The target is a minimum optical phonon frequency of 44 cm⁻¹, with a tolerance of 5 cm⁻¹, among 15 crystals of space group R3m. Each candidate is calculated separately with PET-OMat-S in UPET.

The bulk modulus of each candidate is already known from earlier calculations:

```
candidate     bulk modulus (GPa)
CoPt2IrSi8                   153
Zn7Te5Se2                     45
Zn3Cd2Te2S3                   48
ZnIn3Pt2                      88
VSiC2                        196
InBAsP                        73
Li3Nb2Ir3B                   175
Hf2NbMoC4                    267
FeNi2Pt                      195
ScAlBi2                       35
Ge2Sn3C9                     112
Zn2TeS                        51
HfVSiC                       163
Cu5TeSe2S2                    72
Al2In3Bi2As3                  43
```

Earlier results for crystals of space group R3m show that those with a higher bulk modulus mostly have a higher minimum optical phonon frequency. That guides the choice of the next candidate.

The first candidate is Al2In3Bi2As3, with a minimum optical phonon frequency of 23 cm⁻¹.

Since the value falls short, a candidate with a higher bulk modulus comes next. That is InBAsP (73 GPa), which gives 77 cm⁻¹.

Drawing a straight line through the last two results gives a bulk modulus of roughly 55 GPa. The closest remaining match is Zn2TeS at 51 GPa, with a result of 45 cm⁻¹.

The calculation for Zn2TeS gives 45 cm⁻¹, which meets the target of 44 cm⁻¹ after three runs.